I looked for one of 16 sheets that contain selenium with an electron affinity of 5.66 eV within 0.09 eV, calculating the candidates one by one with HSE06 in VASP. Bear in mind that the structures were relaxed with a different method, PBE, before these runs.

The candidates' band gaps, from calculations done earlier, are set out in this table:

\begin{tabular}{lr}
\hline
candidate & band gap (eV) \\
\hline
Bi4Te3Se3 & 1.332 \\
As2Se3 & 2.583 \\
Hf2SnSeS5 & 1.610 \\
ZrSn3Se8 & 0.885 \\
Hf3Se5S & 1.429 \\
Ge6Sn2Se5S3 & 1.535 \\
Zn3GeTeSe2S & 2.082 \\
SnSe2 & 1.417 \\
GaGeBiSe4 & 1.057 \\
ZrPtSe4 & 0.796 \\
ZrHfSnSe6 & 0.770 \\
Ge6Pb2Se5S3 & 1.375 \\
Bi2Se2O & 1.619 \\
Hf2TiSe2S4 & 1.155 \\
ZnSe & 0.916 \\
InGeBiSe4 & 1.184 \\
\hline
\end{tabular}

Within sheets that contain selenium, earlier results point to a smaller electron affinity for those with a larger band gap in most cases, so I used that as a guide.

I started with Hf3Se5S, which came out at 4.79 eV. Being below the target, this pointed towards a smaller band gap, so I took ZnSe next, with a band gap of 0.916 eV, and got 4.61 eV. The value for ZnSe moved away from the target rather than towards it, a sign that the band gap alone doesn't decide things. Being below the target, this pointed towards a smaller band gap, so I took ZrHfSnSe6 next, with a band gap of 0.770 eV, and got 5.61 eV. This crystal fits the target, so no further candidates needed checking.